Finding a crystal with a chosen elastic constant C13 among crystals of space group P6/mmm that contain gallium

The elastic constant C13 should be 61 GPa, within 1 GPa. Candidates: 10 crystals of space group P6/mmm that contain gallium, calculated in turn with PET-OMat-S in UPET 0.3.1. Earlier calculations give the volume per atom of each candidate:

| candidate | volume per atom (Å³) |
|---|---|
| SrTiGa4 | 20.95 |
| BaTiGa4 | 22.19 |
| TbYGa4 | 21.16 |
| LaYGa4Rh6 | 17.57 |
| HfMn6Ga6 | 14.19 |
| La2Al3Ga3Pd4 | 18.79 |
| CaTiGa4 | 18.90 |
| LaTiGa4 | 19.62 |
| YGa2 | 21.14 |
| MgGa6Co6 | 13.44 |

The choice of candidates follows a trend seen earlier for crystals of space group P6/mmm that contain gallium. Those with a larger volume per atom mostly have a lower elastic constant C13. Starting with SrTiGa4: 41 GPa. Too low, so a crystal with a smaller volume per atom is next: LaYGa4Rh6 (volume per atom 17.57 Å³). It gives 99 GPa. Drawing a straight line through the last two results gives about 19.78 Å³ for the volume per atom. Of those left, LaTiGa4 (19.62 Å³) is nearest: 61 GPa. This crystal matches the target within the tolerance, which ends the search after three runs.